Searching films with (010) faces for a chosen work function

The search covers 13 films with (010) faces. Its aim is a work function of 5.03 eV, within 0.07 eV. Each step is one calculation with LDA in GPAW 26.7.0.

Each candidate has a mean nearest-neighbour distance from earlier calculations. These values are collected in the table.

```json
[
  {"candidate": "CaSn(010)", "crystal structure": "Cmcm", "film": "22.6 Å", "mean nearest-neighbour distance (Å)": 3.032},
  {"candidate": "CaHfSi2(010)", "crystal structure": "Amm2", "film": "4.0 Å", "mean nearest-neighbour distance (Å)": 2.582},
  {"candidate": "NiPtGe2(010)", "crystal structure": "Pmc2_1", "film": "11.9 Å", "mean nearest-neighbour distance (Å)": 2.368},
  {"candidate": "LiMg2Sn(010)", "crystal structure": "Cm", "film": "6.7 Å", "mean nearest-neighbour distance (Å)": 2.892},
  {"candidate": "Na3Pb2(010)", "crystal structure": "Cmmm", "film": "10.6 Å", "mean nearest-neighbour distance (Å)": 3.188},
  {"candidate": "TiTaGe2(010)", "crystal structure": "Amm2", "film": "4.5 Å", "mean nearest-neighbour distance (Å)": 2.568},
  {"candidate": "Nb2S5(010)", "crystal structure": "Pmmn", "film": "15.1 Å", "mean nearest-neighbour distance (Å)": 2.250},
  {"candidate": "CaHfPt2(010)", "crystal structure": "Amm2", "film": "10.1 Å", "mean nearest-neighbour distance (Å)": 2.688},
  {"candidate": "TaVF(010)", "crystal structure": "Cm", "film": "7.6 Å", "mean nearest-neighbour distance (Å)": 2.087},
  {"candidate": "CuW(010)", "crystal structure": "Cmme", "film": "8.2 Å", "mean nearest-neighbour distance (Å)": 2.511},
  {"candidate": "TiTaSi2(010)", "crystal structure": "Cmmm", "film": "11.1 Å", "mean nearest-neighbour distance (Å)": 2.550},
  {"candidate": "HfTiGe2(010)", "crystal structure": "Amm2", "film": "5.6 Å", "mean nearest-neighbour distance (Å)": 2.639},
  {"candidate": "W3Si4Ge2(010)", "crystal structure": "C2/m", "film": "9.1 Å", "mean nearest-neighbour distance (Å)": 2.514}
]
```

Among films with (010) faces, a larger mean nearest-neighbour distance mostly goes with a smaller work function. This rule comes from earlier results. It is used to pick the next candidate.

Candidate one is CuW(010). The calculated value is 4.82 eV. A result that is too low calls for a smaller mean nearest-neighbour distance. The candidate Nb2S5(010) has 2.250 Å. It yields 5.58 eV. The last two results, joined by a straight line, suggest a mean nearest-neighbour distance of about 2.439 Å. Among those left, NiPtGe2(010) (2.368 Å) is closest, and it gives 4.99 eV. This crystal is the one that was looked for.